### Maximum zone-centre phonon frequency without LO shift among crystals of space group Pmmm

Among 12 crystals of space group Pmmm, one with a maximum zone-centre phonon frequency without LO shift of 334.0 cm⁻¹, within 30.0 cm⁻¹, was sought. Candidates were calculated one after another with MACE-MPA-0, using MACE.

The candidates are listed below with their known mean atomic mass.

```
candidate   mean atomic mass (u)
Sr2ScMnO5F                  37.4
ScNbH2                      35.0
ZrHf3N4                     85.3
Ag3Pt3Si2                  120.6
HfTiSiSnO8                  41.8
Hf3WO8                      70.6
ZrTaSi2                     82.1
TiCoPtRu                   100.7
Co3Pd3Mo2                   86.0
ZrHfTa2O8                   63.3
AlAuPt10P2                 159.8
BaSrNbPbO6                  62.1
```

For crystals of space group Pmmm, earlier results indicated that the maximum zone-centre phonon frequency without LO shift was mostly lower where the mean atomic mass was higher. This rule guided the search.

The search began with Hf3WO8, which gave 659.9 cm⁻¹. A candidate with a higher mean atomic mass was needed because the result was too high. TiCoPtRu, with 100.7 u, gave 225.9 cm⁻¹. A straight line through the last two results put the target at a mean atomic mass of about 93.2 u. Of the remaining candidates, Co3Pd3Mo2 came nearest, at 86.0 u, and it gave 222.7 cm⁻¹. Co3Pd3Mo2 went against the expected trend, moving away from the target, which showed that more than the mean atomic mass mattered. A candidate with a lower mean atomic mass was needed because the result was too low. ZrTaSi2, with 82.1 u, gave 350.6 cm⁻¹. With this result the crystal sought was found, and no further candidates were calculated.